**Finding the biaxial strain in the (11-20) plane that gives Ti3Co7Mo3 (R3m) a chosen in-plane stress**

We want to find the biaxial strain in the (11-20) plane at which Ti3Co7Mo3 (R3m) has an in-plane stress of 3.9 GPa, within 0.4 GPa. To find it, we use calculations with MACE-MPA-0, carried out in MACE. Calculations are available only at the following settings: -1.5, -0.75, +0.75 and +1.5 %.

At +0.75 %, the first calculation gives 2.0 GPa.

The value so far is too low. Since more stretching needs more tensile stress, the next setting should lie on the side this indicates, so we try +1.5 %. It gives 3.9 GPa.

This lies close enough to the target, and we stop here.